## Setting the volume per atom of Zr2TiO6 (Immm) by variation of pressure

The question addressed was at what pressure the volume per atom of Zr2TiO6 (Immm) would be 10.04 Å³, with a tolerance of 0.02 Å³. It was answered by a series of PET-OMat-S+D3(BJ) calculations in UPET. The calculations were restricted to 0, 2.5, 5, 7.5 and 10 GPa, and no other settings were available.

The first run, at 2.5 GPa, gave 10.32 Å³.

The current value was too high, and because pressure lowers the volume per atom, the search turned to the side this implied. At 5 GPa the result was 10.22 Å³.

A straight line through the last two results reached the target at about 9.5 GPa. The nearest available setting was 10 GPa, which gave 10.04 Å³.

This value satisfied the tolerance set for the target, and the search finished after three runs in total.

The following table records every run in the sequence in which it was carried out.

```json
[
  {"pressure (GPa)": 2.5, "volume per atom (Å³)": 10.32},
  {"pressure (GPa)": 5, "volume per atom (Å³)": 10.22},
  {"pressure (GPa)": 10, "volume per atom (Å³)": 10.04}
]
```